At what biaxial strain in the (0001) plane does MgZnSe2 (P3m1) have a mean nearest-neighbour distance of 2.503 Å, within 0.001 Å? vdW-DF-cx runs in SIESTA are used to find out. At -1.6, -0.8, 0, +0.8 and +1.6 % a run is possible, and at no other setting.

A first calculation at 0 % returns 2.510 Å. Current value: too high. It is known that stretching a crystal usually moves its atoms apart. Accordingly, -1.6 % comes next and gives 2.496 Å. By a linear estimate, the target lies near -0.80 %. The next run uses the nearest setting, -0.8 %, and returns 2.503 Å. Here the search ends, since the result is within the tolerance.